Which of the crystals that contain arsenic has the wanted mean nearest-neighbour distance?

We search 11 crystals that contain arsenic for a mean nearest-neighbour distance of 2.9047 Å, within 0.0400 Å, calculating one candidate at a time with MACE-MPA-0 in MACE 0.3.16.

The table lists the mean atomic mass of each candidate, which we already know.

```
candidate       structure  mean atomic mass (u)
YInAsBr3             Pmmm                 86.39
Ga2InAs2P            P3m1                 72.51
InBAsN               P3m1                 53.64
Al3Sb2As             Cmcm                 66.56
Lu2BiAs              R-3m                158.46
InBAsP         I2_12_12_1                 57.88
BaSrCd2As4O14          P1                 44.25
WMoSbAsP2              Pm                 89.74
Zr5Sb3As         P6_3/mcm                 99.59
In6As5P              P3m1                 91.21
Al5As4P                Cm                 46.56
```

The choice follows a trend seen in earlier results for crystals that contain arsenic. Those with a higher mean atomic mass mostly have a larger mean nearest-neighbour distance.

First we calculate Al5As4P, which gives a mean nearest-neighbour distance of 2.4383 Å.

The value is too low. Next comes WMoSbAsP2, whose mean atomic mass of 89.74 u is higher, and it gives 2.4410 Å.

We need a higher value, so we choose Lu2BiAs, with a higher mean atomic mass of 158.46 u. Its result is 2.9254 Å.

The result lies within the tolerance of the target, which makes this the crystal we seek.